At which strain along [010] under uniaxial stress does the minimum direct gap of CaMgCl4 (C2/m) come to 5.087 eV, to within 0.005 eV? This question is addressed through PBE+D3(BJ) calculations carried out in the unnamed code. Calculations can be carried out only at the following settings: -1, 0, +1 and +2 %.

The initial run was made at 0 % and produced 5.064 eV.

To determine the direction of change, given that the value is too low, a second run was made at +2 %. It produced 4.992 eV.

On a straight-line estimate through the last two results, the target lies at about -0.6 %. The next run was therefore made at -1 %, the nearest possible setting, and gave 5.089 eV.

This lies within the tolerance of the target, and the search is concluded after three runs.